**Screening of crystals of space group P-4m2 for a target value of volume per atom**

For 9 crystals of space group P-4m2, the task is to find one whose volume per atom equals 28.98 Å³ within 0.40 Å³, by calculating the volume per atom of single candidates in UPET with PET-OMAD-S+D3(BJ).

The mean atomic mass is known for all candidates, as shown in the table.

| candidate | mean atomic mass (u) |
|---|---|
| Zn2SeS | 60 |
| CdSnTe2 | 122 |
| Hg2TeS | 140 |
| AlIn3P4 | 62 |
| KMgScN2 | 27 |
| Hg6SeS5 | 120 |
| Be2TeS | 44 |
| Cd2TeS | 96 |
| Zn2TeS | 73 |

The choice of candidates is guided by earlier results for crystals of space group P-4m2, in which a higher mean atomic mass mostly goes with a larger volume per atom.

1. A first calculation for Zn2SeS gave a volume per atom of 20.12 Å³.
2. To bring the value up, the next pick had a higher mean atomic mass. It was Hg6SeS5, whose mean atomic mass was 120 u, and the result was 25.09 Å³.
3. As the last result is too low, Hg2TeS, with a higher mean atomic mass (140 u), was calculated next and gave 28.77 Å³.

This crystal reproduces 28.98 Å³ within the tolerance and is therefore the one that was looked for.